Among 11 films with (010) faces that contain tellurium, we look for an ionisation energy of 4.5 eV, within 0.1 eV. The ionisation energy of each candidate is calculated in turn, with PBE in VASP. For each candidate, the mean nearest-neighbour distance is known from previous calculations. We list these values first.

```
candidate         crystal structure    film  mean nearest-neighbour distance (Å)
Sb4Te3S3(010)                  C2/m   4.1 Å                               2.5705
GeSnSb2Te5(010)                  Cm  12.4 Å                               2.8458
Na2Te(010)                     Pnma   7.2 Å                               3.0289
Ga2Te3(010)                      Cc   6.4 Å                               2.6022
Cd3TeSeS(010)                  Imm2  11.1 Å                               2.6307
InSb3Te4Se2(010)                 Cm   4.2 Å                               2.6848
InSbTe3(010)                     Cc  12.2 Å                               2.8131
Ag2Te(010)                   P2_1/c   9.1 Å                               2.7855
Zn4CdTeS4(010)                  R3m   4.0 Å                               2.3257
Zn3TeSeS(010)                    Cm   8.2 Å                               2.3899
BiSb3Te4S2(010)                  Cm   6.3 Å                               2.7046
```

We can use what is known about films with (010) faces that contain tellurium. In earlier results, those with a larger mean nearest-neighbour distance mostly had a lower ionisation energy, and we choose the next candidate accordingly. For Sb4Te3S3(010), our first candidate, the calculation gives 5.2 eV. That is too high, so we turn to a crystal with a larger mean nearest-neighbour distance: GeSnSb2Te5(010), with 2.8458 Å. It gives 4.5 eV. This result agrees with 4.5 eV within the tolerance, and the search ends with this crystal after two runs.